Using AM05 in SIESTA, we look for the biaxial strain in the (001) plane at which the strain normal to the plane of CuPd (CsCl type) equals 2.634 % to within 0.400 %. Keep in mind that calculations are available only at -2, -1, +1 and +2 %, so the answer has to be one of these settings.

Starting at +1 %, we find -1.601 %. So far the result is too low. Recall that a crystal that is stretched in a plane usually gets thinner across it. Following that, we try -2 % next and obtain 3.742 %. A straight line through the last two runs reaches the target at about -1.4 %. The nearest available setting is -1 %, which gives 1.811 %. Between -2 % and -1 % there is no further setting to try, and neither of them is within the tolerance of the target, which lies between their results. The best we can report is -1 %, giving 1.811 %. If we draw a straight line between the two results, it crosses 2.634 % near -1.4 %.